## Finding the strain along [11-20] under uniaxial stress that gives TiSiC2 (P3m1) a desired longitudinal speed of sound

The question here is at which strain along [11-20] under uniaxial stress the longitudinal speed of sound of TiSiC2 (P3m1) reaches 8.818 km/s, within 0.010 km/s. Calculations with PBEsol in Quantum ESPRESSO 7.5 are used to answer it. Calculations are available only at the following settings: 0, +0.75, +1.5 and +2.25 %.

Starting at +2.25 %, the result is 8.676 km/s. The opening run was placed at the edge of the range of settings. Its result fell short of the target, which leaves only the settings on one side to explore. Moving to +1.5 % gives 8.738 km/s. The last two runs, joined by a straight line, suggest about +0.53 %. We therefore try +0.75 %, the nearest available setting, which gives 8.797 km/s. We are closer but not there yet, so the next run goes further, to 0 %. It yields 8.852 km/s. Between 0 % and +0.75 % the result passes through 8.818 km/s, but no available setting lies close enough to it. The best we can offer is +0.75 %, which gives 8.797 km/s. If the results change linearly between the two settings, the target would be met at about +0.46 %.